Let's find a crystal among 13 crystals of space group P3m1 whose minimum optical phonon frequency is 40.91 cm⁻¹, within 4.00 cm⁻¹. We run the unnamed code with r2SCAN on one candidate at a time. Here is the volume per atom for each candidate, known from earlier calculations:

| candidate | volume per atom (Å³) |
|---|---|
| Ga5InN6 | 12.04 |
| MgZn2Te3 | 30.25 |
| YAlGaN3 | 10.73 |
| ZnCd5Se6 | 27.80 |
| Al3PN2 | 13.27 |
| Mg2SeS | 24.43 |
| AlCuAg2 | 15.40 |
| Mg3TeSeS | 27.34 |
| Cd3SeS2 | 26.50 |
| Zn3Te2S | 25.49 |
| TaWN | 12.77 |
| Al2Ga4Sb3As3 | 25.80 |
| Al3CoCu | 13.86 |

To choose the next candidate, we lean on earlier results for crystals of space group P3m1, which show that those with a larger volume per atom mostly have a lower minimum optical phonon frequency. First up is ZnCd5Se6, with a minimum optical phonon frequency of 21.59 cm⁻¹. This is below the target. The next crystal is Zn3Te2S, whose volume per atom of 25.49 Å³ is smaller. It gives 40.32 cm⁻¹. That settles it: this is the crystal we were looking for, found after two runs.